A change in volume per atom of 3.15 %, within 0.20 %, is to be found among 9 chlorine-doped crystals. Calculations with r2SCAN in the unnamed plane-wave code are carried out for one candidate at a time. The distance to the site's neighbours of each candidate is known from earlier calculations and is listed in the table below.

| candidate | crystal structure | defect | mean distance to neighbours (Å) |
|---|---|---|---|
| Hg4TeS3 | P-43m | Cl-doped, cell of 32 atoms | 2.875 |
| MnCdSe2 | Cm | Cl-doped, cell of 32 atoms | 2.726 |
| SnO2 | P4_2/mnm | Cl-doped, cell of 48 atoms | 2.433 |
| KHF2 | I4/mcm | Cl-doped, cell of 32 atoms | 1.665 |
| TiNbS4 | Cmmm | Cl-doped, cell of 24 atoms | 2.747 |
| SrTiO3 | P4/mmm | Cl-doped, +1.5% biaxial strain in the (001) plane, cell of 30 atoms | 2.370 |
| BeCd5Se3S3 | P3m1 | Cl-doped, cell of 48 atoms | 2.751 |
| CdCuAgSnSe4 | I-4 | Cl-doped, cell of 40 atoms | 2.729 |
| Mg4P2Se | P4/mmm | Cl-doped, cell of 28 atoms | 2.717 |

Earlier results for chlorine-doped crystals show that those with a larger distance to the site's neighbours mostly have a smaller change in volume per atom. This is used to guide the choice of candidates. The search begins with Cl-doped Hg4TeS3, and its change in volume per atom is found to be -0.28 %. This result is too low, so a crystal with a smaller distance to the site's neighbours is taken next: Cl-doped SrTiO3, with a distance to the site's neighbours of 2.370 Å. It gives 4.42 %. A straight line through the last two results places the target at a distance to the site's neighbours of about 2.506 Å. Of the candidates left, Cl-doped SnO2 comes nearest, with 2.433 Å, and it gives 3.24 %. This crystal is therefore the one that was sought, and the search ends.